### Looking through films with (11-20) faces for a target ionisation energy

I looked for a crystal with an ionisation energy of 5.253 eV, within 0.100 eV, among 12 films with (11-20) faces, working through them one at a time with PBE in VASP 6.6.1.

For each candidate, the band gap is known from earlier calculations. Here they are:

<table>
<tr><th>candidate</th><th>crystal structure</th><th>film</th><th>band gap (eV)</th></tr>
<tr><td>YSc2AlN4(11-20)</td><td>R3m</td><td>6.4 Å</td><td>1.32</td></tr>
<tr><td>Al2CS(11-20)</td><td>R-3m</td><td>9.6 Å</td><td>0.16</td></tr>
<tr><td>Al5As2P3(11-20)</td><td>R3m</td><td>5.9 Å</td><td>0.38</td></tr>
<tr><td>BeTe(11-20)</td><td>wurtzite</td><td>12.0 Å</td><td>2.27</td></tr>
<tr><td>Al3Ga2SbAs4(11-20)</td><td>R3m</td><td>4.1 Å</td><td>1.68</td></tr>
<tr><td>Li2NbSbO6(11-20)</td><td>R-3</td><td>5.2 Å</td><td>2.45</td></tr>
<tr><td>In3As2P(11-20)</td><td>P3m1</td><td>4.3 Å</td><td>1.62</td></tr>
<tr><td>LuYO3(11-20)</td><td>P3m1</td><td>5.4 Å</td><td>2.25</td></tr>
<tr><td>LiCl(11-20)</td><td>wurtzite</td><td>13.7 Å</td><td>5.87</td></tr>
<tr><td>BaSb2O6(11-20)</td><td>P-31m</td><td>8.1 Å</td><td>2.02</td></tr>
<tr><td>La2ZnP2Te(11-20)</td><td>P-6m2</td><td>6.9 Å</td><td>0.78</td></tr>
<tr><td>Si3PbC4(11-20)</td><td>P3m1</td><td>6.5 Å</td><td>0.36</td></tr>
</table>

In earlier results for films with (11-20) faces, the ones with a larger band gap mostly have a higher ionisation energy too, so I picked candidates with that in mind.

1. To begin with I took Al3Ga2SbAs4(11-20), which gave 5.362 eV.
2. To bring the value down, the next candidate needed a smaller band gap, so I took In3As2P(11-20) (1.62 eV), which gave 5.202 eV.

This time the result was 5.202 eV for In3As2P(11-20), close enough to 5.253 eV, and two runs had been enough.